We search 8 molybdenum-doped crystals that contain boron for a change in volume per atom of 2.5 %. The tolerance is 0.1 %. Candidates are calculated one after the other with PBEsol in the unnamed plane-wave code.

The distance to the site's neighbours of the candidates, from earlier calculations, is listed below.

| candidate | crystal structure | defect | mean distance to neighbours (Å) |
|---|---|---|---|
| ScB2 | P6/mmm | Mo-doped, cell of 54 atoms | 2.47 |
| W2B | I4/mcm | Mo-doped, cell of 24 atoms | 2.75 |
| FeNi3B4 | Pm | Mo-doped, cell of 32 atoms | 2.20 |
| NbB2 | P6/mmm | Mo-doped, cell of 24 atoms | 2.42 |
| ThWB4 | Cmmm | Mo-doped, cell of 24 atoms | 2.43 |
| WB4 | Immm | Mo-doped, +1.5% biaxial strain in the (001) plane, cell of 30 atoms | 2.29 |
| Mn2AlB2 | Cmmm | Mo-doped, cell of 25 atoms | 2.22 |
| ZrB2 | P6/mmm | Mo-doped, cell of 54 atoms | 2.50 |

In earlier results for molybdenum-doped crystals that contain boron, a smaller change in volume per atom mostly comes with a larger distance to the site's neighbours. Candidates are chosen with this in mind.

1. The first candidate is Mo-doped W2B. Its change in volume per atom comes out at -0.1 %.
2. Since the value is too low, we try Mo-doped ScB2. Its distance to the site's neighbours of 2.47 Å is smaller. The result is -1.3 %.
3. The value for Mo-doped ScB2 moved away from the target. Thus distance to the site's neighbours is not the only factor. We go on. Since the value is too low, we try Mo-doped FeNi3B4. Its distance to the site's neighbours of 2.20 Å is smaller. The result is 2.5 %.

Mo-doped FeNi3B4 meets the target of 2.5 % with 2.5 %. This took three runs.